# Screening crystals of space group I-4m2 for a target maximum zone-centre phonon frequency without LO shift

r2SCAN calculations in the unnamed code, one candidate at a time, are used to find which of 13 crystals of space group I-4m2 reaches a maximum zone-centre phonon frequency without LO shift of 541 cm⁻¹ within 20 cm⁻¹.

The bulk modulus of each candidate is known from earlier calculations, as listed below.

| candidate | bulk modulus (GPa) |
|---|---|
| HfPtRuSi2 | 213.75 |
| Zr2Mo2CN | 176.13 |
| ZrHf2TiN4 | 273.57 |
| CaCoNiSn2 | 74.52 |
| Si4Ge5Sn | 77.18 |
| CdHg4S5 | 58.94 |
| PdPtGe | 175.46 |
| ZnCd2Se2S | 58.67 |
| ZrGeO4 | 188.83 |
| TiSnO4 | 186.87 |
| Al3As2P | 80.63 |
| AlCuRu2 | 225.40 |
| Zr2HfNbN4 | 280.36 |

Earlier results for crystals of space group I-4m2 show that a higher bulk modulus mostly goes with a higher maximum zone-centre phonon frequency without LO shift, which guides the choice.

For AlCuRu2, the first candidate, the maximum zone-centre phonon frequency without LO shift is 298 cm⁻¹. Too low. A higher bulk modulus is needed, so Zr2HfNbN4 (bulk modulus 280.36 GPa) is calculated, giving 524 cm⁻¹. This is the crystal sought, found after two runs.